**A degree of spin polarisation near the Fermi level to order: choosing from crystals that contain titanium**

The task: find among 12 crystals that contain titanium one whose degree of spin polarisation near the Fermi level is 25.7 %, within 4.0 %. I worked through the candidates one at a time with optB88-vdW in SIESTA 5.4.2. The structures themselves come from an earlier relaxation with PBEsol. Each candidate's mean atomic mass was available before the search:

```
candidate          mean atomic mass (u)
TiRuO4 (Cmmm)                      35.5
Ca3TiAs2C (P-6m2)                  47.1
TiTaO4 (Cmmm)                      48.8
Ti4NiRu5 (P4/mmm)                  75.6
TiCrO4 (Cmmm)                      27.3
TiFe3N (Pm-3m)                     45.9
Ti4NiCu5 (P4/mmm)                  56.8
TiNbCrN3 (P3m1)                    39.1
Ti4Co5Ni (P4/mmm)                  54.5
TiCrCN (R3m)                       31.5
TiCo2Ag (Pmm2)                     68.4
TiVO4 (Cmmm)                       27.1
```

Earlier results offer a useful hint for crystals that contain titanium. Those with a higher mean atomic mass mostly have a lower degree of spin polarisation near the Fermi level, so I chose with that in mind.

1. The first candidate is TiNbCrN3, and its degree of spin polarisation near the Fermi level comes out as 11.3 %.
2. Falling short of the target, I turned to a crystal with a lower mean atomic mass, TiCrCN at 31.5 u. It gives 42.6 %.
3. Drawing a straight line through the last two results, I expect the target near a mean atomic mass of 35.6 u. The closest candidate left is TiRuO4, at 35.5 u, which gives 36.4 %.

After three runs, the search ends without a match. Going by the results so far and the rule I used to steer the search, the crystal I was after should have a mean atomic mass between 35.5 u and 39.1 u. Yet none of the candidates I had not tried falls in that range. The closest I came was TiRuO4, at 36.4 %.